Among 11 crystals of three elements, the aim is a mean nearest-neighbour distance of 2.9764 Å (tolerance 0.0400 Å). Candidates are calculated one by one using r2SCAN+rVV10 in VASP.

The table lists each candidate with its known mean atomic mass.

```
candidate         structure  mean atomic mass (u)
VPt2Se6                C2/m                 101.7
MnH2O2                P-3m1                  17.8
HfTiN2               P4/mmm                  63.6
HfSiC2                P-4m2                  57.6
Re2Cl5O4                 P1                  55.8
GeSnO2                 Imma                  55.8
CsCaCl3    cubic perovskite                  55.9
SnPbO3                 P4mm                  74.8
TiTa2Si2             P4/mbm                  93.2
Sn3PbO4                  Cm                  78.4
Sn2Te3Se               P3m1                 116.5
```

Among crystals of three elements, previous calculations indicate that those with a higher mean atomic mass tend to have a larger mean nearest-neighbour distance. The search uses this trend. For MnH2O2, the first candidate, the mean nearest-neighbour distance comes out as 1.2131 Å. The result falls short of the target. We turn to Sn2Te3Se, whose mean atomic mass is higher at 116.5 u, and obtain 2.9552 Å. The search concludes with this crystal, which matches the target.